### Finding the share of Zr replaced by Hf that gives Zr3TiO8 (I-42m) a chosen maximum zone-centre vibration frequency

Our task is to find the share of Zr replaced by Hf for which the maximum zone-centre vibration frequency of Zr3TiO8 (I-42m) comes to 735.21 cm⁻¹, allowing a deviation of 0.50 cm⁻¹. The calculations are done with PBEsol in VASP. Only a fixed set of settings is available for the runs, namely 0, 33.3, 66.7 and 100 %.

A first run at 0 % returns 728.29 cm⁻¹. With the starting setting at one extreme and its result too low, the remaining options all lay in one direction. Following that direction, 33.3 % was run next and gave 733.74 cm⁻¹. That was a step the right way, yet too small. The next run is further on, at 66.7 %, and it yields 735.26 cm⁻¹. That is close enough to the target of 735.21 cm⁻¹, and no further runs were needed. In total the search took three runs. If we interpolate between the runs, the setting for exactly 735.21 cm⁻¹ comes out at about 65.6 %.

To see the runs side by side, the table below gives each of them in the order it was carried out.

```
share replaced (%)  max. vibration at Γ (cm⁻¹)
0                                       728.29
33.3                                    733.74
66.7                                    735.26
```